**Sr4Sb2O (I4/mmm): shear strain between [100] and [001] required for a specified band gap**

For Sr4Sb2O (I4/mmm), the shear strain between [100] and [001] is varied until the band gap reaches 1.596 eV within 0.006 eV. All runs use HSE06@PBE in GPAW. The crystal structures were relaxed beforehand with a different method, PBEsol. Calculations can be performed at 0, +2.25, +4.5 and +6.75 % only.

A first calculation at 0 % gives 1.621 eV. With the first run at an end of the range and its value too high, only one direction is left to explore. The workflow continues with +2.25 %: 1.596 eV. The target of 1.596 eV is met within the tolerance after two runs.